We require a crystal, from 12 crystals of four elements, whose transverse speed of sound is 2.32 km/s (tolerance 0.10 km/s). Each candidate is calculated in turn with GPAW at the PBEsol level. The candidates and their known mean atomic masses are listed below.

```
candidate,mean atomic mass (u)
TiCd2SnO6 (R3),48.74
Ti3Nb3SiGe2 (P-62m),66.18
SrMgTi2O6 (Fm-3m),30.37
ZnSiSbAs (I2_12_12_1),72.54
Cs2NaLaCl6 (P4/mmm),64.04
BeGeAsP (I2_12_12_1),46.88
ScTaSi2O8 (I-4m2),34.17
MgCd2SeS2 (P3m1),65.37
K2Na2HCl3 (I4/mmm),28.94
K2Be2SbAs (P-6m2),48.82
ZrHfSi2S2 (Imma),65.00
Cd4TeSeS2 (Pmm2),90.04
```

Past results for crystals of four elements suggest that a higher mean atomic mass mostly means a lower transverse speed of sound, and this is used to guide the search.

We began with Cd4TeSeS2, which gives 1.72 km/s. Next comes Ti3Nb3SiGe2, chosen for its lower mean atomic mass of 66.18 u because the last result was too low, and it yields 3.59 km/s. The value exceeds the target. We therefore moved to ZnSiSbAs, whose mean atomic mass is higher at 72.54 u, and obtained 2.71 km/s. Outcome: no match found. The guiding rule, taken together with the results so far, places the mean atomic mass of the required crystal between 72.54 u and 90.04 u. No untried candidate lies in that interval. Closest result recorded: ZnSiSbAs, with 2.71 km/s.